Which of these 13 point defects in crystals that contain indium has a substitution energy of 2.2 eV, within 0.2 eV? I calculated the substitution energy with r2SCAN in VASP, one candidate at a time. The table below gives the distance to the site's neighbours of each candidate, taken from earlier calculations.

```
candidate   crystal structure                      defect  mean distance to neighbours (Å)
GaIn7As8                 Pmm2   N-doped, cell of 32 atoms                             2.19
AlInAsP                  P3m1  Zn-doped, cell of 36 atoms                             2.46
AlGa4InP6                P3m1  Ti-doped, cell of 36 atoms                             2.42
InTe                rock salt  Ge-doped, cell of 32 atoms                             3.05
Sc3Ga2InN6                 Cm   O-doped, cell of 24 atoms                             2.28
LiInTe2                 I-42d  Sn-doped, cell of 32 atoms                             2.93
Al2InN3                  P3m1  Ga-doped, cell of 36 atoms                             2.00
Ti3In                P6_3/mmc  Cd-doped, cell of 24 atoms                             2.95
In3P2N                     Pm   C-doped, cell of 24 atoms                             2.21
AlInCu2O4                R-3m  Zn-doped, cell of 32 atoms                             2.14
GaIn5N6                  P31m  Zn-doped, cell of 36 atoms                             2.09
InCuSe2                 I-42d  Gd-doped, cell of 32 atoms                             2.75
Ga2InP3                  P3m1  Ti-doped, cell of 24 atoms                             2.44
```

Earlier results for point defects in crystals that contain indium show that those with a larger distance to the site's neighbours mostly have a lower substitution energy. I used this to guide the choice. I started with Zn-doped AlInCu2O4, which gives 4.2 eV. Since the result is above the target, I picked Zn-doped AlInAsP, with a larger distance to the site's neighbours of 2.46 Å. Its result is 1.3 eV. By a straight line through the two latest results, the target lies near a distance to the site's neighbours of 2.36 Å. So next is Ti-doped AlGa4InP6, at 2.42 Å: 0.3 eV. Ti-doped AlGa4InP6 did not follow the rule of thumb and moved away from the target, so distance to the site's neighbours alone does not decide it. The search goes on. To bring the value up I chose C-doped In3P2N, with a smaller distance to the site's neighbours (2.21 Å). It gives 2.2 eV. This crystal is the match, and the search is finished after four runs.